**Tuning the lattice parameter a of YInMoSnS8 (I-4m2) by pressure**

Objective: find the pressure at which the lattice parameter a of YInMoSnS8 (I-4m2) reaches 8.4627 Å within 0.0100 Å. Each run is a PBEsol calculation in VASP. Runs are available only at the following settings: 0, 1.5, 3 and 4.5 GPa.

Run 1, at 0 GPa: 8.6675 Å.

The current result is too high. It is known that pressure usually shortens the lattice parameters. Accordingly, 3 GPa is chosen next. Result: 8.5249 Å.

A straight line through the last two runs reaches the target at about 4.3 GPa. The nearest available setting is 4.5 GPa, which gives 8.4658 Å.

This value lies within the tolerance around the target of 8.4627 Å, so the search stops here.